The question for TiCoO3 (R-3) is which biaxial strain in the (10-10) plane gives a density of 4.66 g/cm³ within 0.02 g/cm³. Runs with rigid-ion Morse in LAMMPS settle it. We can run the calculation at -3, -1.5, 0, +1.5 and +3 %, but not at any other setting.

The first run, at 0 %, gives 4.85 g/cm³.

The current result is too high, and stretching a crystal usually lowers its density. The search accordingly continues with +3 % and obtains 4.65 g/cm³. With this, the target is met and the search is complete.